The question considered is which biaxial strain in its plane brings the band gap of W2Mo2SeS7 (single layer) to 1.468 eV, with a tolerance of 0.020 eV. It is answered by PBE calculations in GPAW 26.7.0. Calculations are available only at the following settings: 0, +0.5, +1 and +2 %.

The first run, at 0 %, gives 1.645 eV. A value that is too high at the outermost setting leaves only one direction open. This was the outcome of the first run, and the search continued with +0.5 %, which gave 1.571 eV.

A linear estimate from the last two results places the target near +1.20 %. The closest setting, +1 %, gives 1.462 eV. The search therefore ends, having required three runs in total.